This search seeks the biaxial strain in the (0001) plane for which the Fermi velocity of Ru (hcp) equals 6.85 ×10⁵ m/s within 0.01 ×10⁵ m/s. All runs are rSCAN calculations in Quantum ESPRESSO. All crystal structures had previously been relaxed using r2SCAN. Only the settings 0, +0.75, +1.5 and +2.25 % are available for calculation.

Starting at 0 %, the result is 7.11 ×10⁵ m/s. At the starting setting, which lies at one end of the range, the value came out too high. All remaining candidates lie on one side of this setting. Of these, +0.75 % was run next. Its result is 7.03 ×10⁵ m/s. From a straight line through the last two results, the target lies at about +2.44 %. The next run is at +2.25 % and gives 6.85 ×10⁵ m/s. This is within the tolerance. The search is complete.

Every run described above appears in the table below, listed in the order it was made.

```
strain (%)	mean Fermi velocity (×10⁵ m/s)
0	7.11
0.75	7.03
2.25	6.85
```